**A target band gap among crystals of three elements**

Which of 12 crystals of three elements has a band gap of 0.77 eV, within 0.10 eV? The band gap is calculated for one candidate at a time with PBE+U in SIESTA 5.4.2. All structures had first been relaxed with PBE. The properties were then calculated with another method. The following table shows each candidate with its known mean atomic mass.

| candidate | mean atomic mass (u) |
|---|---|
| KNiF3 (cubic perovskite) | 30.96 |
| Hf2GeO6 (Immm) | 58.40 |
| HfMnO3 (R-3) | 56.29 |
| NaCu7O4 (C2/m) | 44.32 |
| TiSiO4 (C2) | 23.32 |
| ZrSiO4 (C2) | 30.55 |
| TiSi2O6 (C222) | 22.23 |
| YVO4 (I4_1/a) | 33.97 |
| ZrMnO3 (R-3) | 38.83 |
| V2Cu2O7 (C2/m) | 31.00 |
| Si2SnO6 (C2) | 30.10 |
| HfTiO4 (I-4m2) | 48.39 |

Earlier results for crystals of three elements show that those with a higher mean atomic mass mostly have a smaller band gap. This rule guides the choice of the next candidate.

Candidate 1 is NaCu7O4, with a calculated band gap of 0.95 eV. This is too high, so the next candidate should have a higher mean atomic mass. We take HfTiO4, whose mean atomic mass is 48.39 u. It gives 2.66 eV. HfTiO4 gives a result further from the target, although the rule of thumb suggested otherwise. Other factors besides the mean atomic mass play a role. The search continues. To lower the result, we choose a higher mean atomic mass. The candidate Hf2GeO6 (58.40 u) gives 0.72 eV. This matches the target of 0.77 eV within the tolerance, so this crystal is the one we are looking for.